# Finding the biaxial strain in the (001) plane that gives Sr2Bi2BrClO4 (Amm2) a chosen volume per atom

For Sr2Bi2BrClO4 (Amm2), I searched for the biaxial strain in the (001) plane that gives a volume per atom of 21.582 Å³ within 0.030 Å³, using calculations with PBE in VASP. The settings available to me were -2.25, -1.5, -0.75 and 0 %, and no others.

My first run, at −2.25 %, gave 20.993 Å³. Because stretching a crystal usually gives it more volume, and my value was too low, I tried −0.75 % next and obtained 21.381 Å³.

I drew a straight line through my last two results, which crosses the target near +0.03 %. The nearest setting available was 0 %, giving 21.580 Å³. That is close enough to the target of 21.582 Å³, and the search ended after three runs.